Calculations with PBEsol in ABINIT were used to find the biaxial strain in the (001) plane giving In2AsN (P-4m2) a volume per atom of 20.856 Å³, within 0.020 Å³. No runs were possible between or beyond the listed settings, which were -3, -2, -1 and 0 %.

At 0 %, the first run gave 21.166 Å³.

Because stretching a crystal usually gives it more volume and the value so far was too high, the setting -2 % was tried next. It gave 20.858 Å³.

The value lay within the tolerance, which ended the search.